### Strain along [0001] under uniaxial stress as a handle on the mean nearest-neighbour distance of AgPt (WC type)

Using AM05 in SIESTA 5.4.2, we vary the strain along [0001] under uniaxial stress for AgPt (WC type) until its mean nearest-neighbour distance comes to 2.7459 Å, within 0.0007 Å. We can run the calculations at 0, +0.75, +1.5 and +2.25 %, and at no other settings.

Our first run is at +0.75 %. It yields 2.7544 Å. We are above the target and cannot yet tell which way to move, so we run at 0 %. The result is 2.7597 Å.

A straight line through the last two runs reaches the target at about +1.95 %. The nearest available setting is +2.25 %, which gives 2.7462 Å. That is close enough to the target of 2.7459 Å, and the search stops.